For Ba2ZnWO6 (Fm-3m), the strain along [110] under uniaxial stress was sought at which the maximum zone-centre phonon frequency without LO shift equalled 815 cm⁻¹ to within 1 cm⁻¹. All runs used PBEsol in VASP 6.6.1. Runs were possible only at -2.4, -1.2, 0, +1.2 and +2.4 %.

The first run, at 0 %, gave 810 cm⁻¹. This was too low. With only one run, the direction was not yet known, so a second run was made at +2.4 %. It gave 804 cm⁻¹.

A straight line through the last two runs reached the target at about −2.0 %. The nearest available setting was −2.4 %, which gave 821 cm⁻¹. By linear estimate from the two latest runs, the target lay near −0.7 %. The next run used −1.2 % and gave 815 cm⁻¹. That value lay within the tolerance, and the search was closed.